At which thickness of a film with (100) faces does the minimum direct gap of BaAl2Te4 (I422) hit 1.646 eV, within 0.020 eV? We find out by running rev-vdW-DF2 calculations in CP2K 2026.2. The crystal structures had been relaxed beforehand with PBEsol. For this study, runs are limited to 4.2, 8.5, 12.7 and 16.9 Å, with nothing in between.

At 12.7 Å, the first result is 1.766 eV. That is too high, and one run does not show which way to move, so the second run goes at 8.5 Å. It gives 1.994 eV. The last step went the wrong way, so the next run is on the other side, at 16.9 Å. It gives 1.656 eV. Good enough: it is inside the tolerance band around 1.646 eV, so no further runs are needed.

All of the runs mentioned so far are summarised below, in the sequence in which they were made.

\begin{tabular}{lr}
\hline
thickness (Å) & minimum direct gap (eV) \\
\hline
12.7 & 1.766 \\
8.5 & 1.994 \\
16.9 & 1.656 \\
\hline
\end{tabular}